Choosing the biaxial strain in the (001) plane for a desired density in CsSbH2O4 (P2_1)

The aim of this search is to find the biaxial strain in the (001) plane at which the density of CsSbH2O4 (P2_1) reaches 3.635 g/cm³, within 0.004 g/cm³. The question is answered with PBE calculations in VASP. For this question, the available settings are -2.25, -1.5, -0.75 and 0 %. Runs at any setting in between cannot be made.

At 0 %, the first run gives a value of 3.584 g/cm³. So far the value is too low. Since stretching a crystal usually lowers its density, the next setting should lie on the side that corrects this, and -1.5 % was chosen. It gave 3.637 g/cm³. This is close enough to the target to end the search, which took two runs in total. By interpolation between the calculated results, exactly 3.635 g/cm³ would correspond to a setting of about -1.443 %.